Which of 11 films that contain vanadium has a density of states near the Fermi level of 0.91 states/eV per atom, within 0.03 states/eV per atom? Candidates are calculated one by one with PBE in the unnamed plane-wave code.

Earlier calculations supply mean nearest-neighbour distance for all candidates, listed below.

```
candidate          crystal structure                    film  mean nearest-neighbour distance (Å)
VTeO(100)                       Cmmm                   9.6 Å                                2.111
HfTa3V2C6(11-20)                   –  9 Å, Hf at the surface                                2.126
V2SeO3(100)                        –  9 Å, Se at the surface                                1.942
VCrPt4(100)                     C2/m                  16.8 Å                                2.675
TiVSi2Ge2(110)                  F222                   4.2 Å                                2.529
Nb2VSn(010)                     Ama2                  11.0 Å                                2.595
VNi4Mo(110)                     C2/m                   7.4 Å                                2.454
Zr2VN3(10-10)                      –   8 Å, V at the surface                                2.184
Zr3VRu3Si2(10-10)              P-62m                  17.2 Å                                2.595
TiV4Si3(101)                  I4/mcm                   6.3 Å                                2.468
Lu2Sc4V3N9(10-10)                  –  8 Å, Lu at the surface                                2.065
```

Guide for the selection: in earlier results for films that contain vanadium, mean nearest-neighbour distances and densities of states near the Fermi level mostly rise together.

The first crystal calculated is TiVSi2Ge2(110), with a density of states near the Fermi level of 0.62 states/eV per atom. The result is below target, so VCrPt4(100), with a larger mean nearest-neighbour distance of 2.675 Å, is next. It gives 0.93 states/eV per atom. VCrPt4(100) meets the target with 0.93 states/eV per atom, after two runs.